At which pressure does the density of BaZnSe2 (P3m1) come to 4.600 g/cm³, within 0.020 g/cm³? We answer this with PBE runs in VASP 6.6.1. The setup allows runs at 0, 0.5, 1, 1.5 and 2 GPa and at no other settings.

The run at 0.5 GPa gives 4.375 g/cm³. The value so far is too low. Since pressure raises the density, the next run moves to 1 GPa, which gives 4.454 g/cm³. From the last two runs a straight line gives roughly 1.92 GPa. We take 2 GPa as the nearest setting. Result: 4.598 g/cm³. That is within the tolerance. The search takes three runs in total.